Calculations with PBE in the unnamed code were run to find the pressure that brings the band gap of Mg3Zn2O5 (R-3m) to 2.519 eV, within 0.010 eV. At present, runs can be set up at 0, 2, 4 and 8 GPa only.

At 0 GPa, the first run gives 2.259 eV. A value that is too low, from a first run at an extreme setting, leaves settings on one side only. Next in line was 2 GPa, which gave 2.326 eV. According to a straight line through the last two runs, about 7.8 GPa should meet the target. The run at 8 GPa, the closest setting, gives 2.513 eV. Since the result falls within the tolerance of the target, the search ends.